Among 12 crystals that contain zirconium, I am looking for one with a minimum direct gap of 0.7 eV, within 0.1 eV. I calculate the minimum direct gap one candidate at a time with PBEsol in VASP.

The table below gives the formation energy of each candidate, as known from earlier calculations.

```
candidate   structure  formation energy (eV/atom)
La2ZrPbO6         R-3                       -2.98
SrZrO2            R3m                       -2.50
ZrSn3Se2S6         Cm                       -0.63
ZrSn2Pb3O9       Cmmm                       -1.83
ZrS2         I4_1/amd                       -1.48
ZrTiGe2O6        P4mm                       -2.31
Zr2HfPb3S9       P3m1                       -1.04
ZrSiGe2O8        Cmmm                       -2.37
Ca2ZrGeO6        Amm2                       -2.79
ZrTiO4       I4_1/amd                       -3.27
BaSrZr2O6        Pmm2                       -3.38
Li8ZrO6           R-3                       -2.28
```

I used a trend from earlier results for crystals that contain zirconium. Those with a higher formation energy mostly have a smaller minimum direct gap. I started with Li8ZrO6. Its minimum direct gap comes out as 5.2 eV. Above target, so the next candidate is ZrSn3Se2S6, with a higher formation energy of -0.63 eV/atom. It gives 0.3 eV. A straight line through the last two results puts the target at a formation energy of about -0.76 eV/atom. Of the remaining candidates, Zr2HfPb3S9 comes nearest (-1.04 eV/atom), and it gives 0.8 eV. This is the crystal I was looking for, so the search ends after three runs.